Finding the right biaxial strain in the (0001) plane for a chosen maximum atomic spin moment in TiFe2 (P6_3/mmc)

At which biaxial strain in the (0001) plane does the maximum atomic spin moment of TiFe2 (P6_3/mmc) reach 0.835 μB, within 0.006 μB? Calculations with PBEsol in VASP can answer this. Runs were possible at a fixed set of settings only. These were -4.5, -3, -1.5 and 0 %.

We start at 0 %. The result is 0.869 μB. With −3 %, the value is 0.801 μB. This setting comes next because the first run, at one end of the range, gave a value that was too high. Only one side was left to try. A straight line through the last two runs hits the target at about −1.5 %. The nearest available setting is −1.5 %. It gives 0.838 μB. The target is reached, and the search ends after three runs.